**Finding the strain along [001] under uniaxial stress that gives TiSnS4 (I-4) the wanted band gap**

This search looks for the strain along [001] under uniaxial stress that brings the band gap of TiSnS4 (I-4) to 2.095 eV, within 0.005 eV, using G0W0@PBE in VASP. Structures were relaxed beforehand with LDA. We can run at -3, -1.5, 0, +1.5 and +3 %, nothing in between.

A first calculation at 0 % yields 2.084 eV.

This falls short, and the right direction is not yet known. A second run at -3 % gives 2.135 eV.

The results at -3 % and 0 % bracket the target. A run at -1.5 %, in between, gives 2.111 eV.

No available setting gives 2.095 eV within the tolerance. Between the neighbours -1.5 % and 0 % it would be reached at about -0.6 %, judging by a straight line through their results. Closest run: 0 %, 2.084 eV.